## Search among crystals that contain zinc for a given band gap

Which of 11 crystals that contain zinc has a band gap within 0.1 eV of 3.1 eV? Candidates are calculated one by one with r2SCAN in the unnamed code. The following values of the mean nearest-neighbour distance come from earlier calculations on the candidates.

| candidate | structure | mean nearest-neighbour distance (Å) |
|---|---|---|
| Zn2CdS3 | Imm2 | 2.37 |
| Ti6ZnAlC2 | P4/mmm | 2.25 |
| Zn2GePbP4 | I-4 | 2.39 |
| Zn3P2 | P4_2/nmc | 2.34 |
| ZnSnF6 | R-3 | 1.98 |
| LaZnAl | P-6m2 | 2.87 |
| Zn4Hg2Te3Se3 | P3m1 | 2.55 |
| Mg2ZnHgSe4 | P4mm | 2.60 |
| ZnGeO3 | R-3 | 1.90 |
| Zn3Cd3Se2S4 | P3m1 | 2.43 |
| ZnCdTeSe | Pmm2 | 2.58 |

The candidates are crystals that contain zinc. For such crystals that contain zinc, earlier results link a larger mean nearest-neighbour distance with a smaller band gap in most cases. The choice relies on this link.

The first candidate is Ti6ZnAlC2, with a band gap of 0.0 eV.

Below target. Next is ZnGeO3, chosen for its smaller mean nearest-neighbour distance (1.90 Å), with the result 3.2 eV.

This is within the tolerance. The search ends after two runs with this crystal.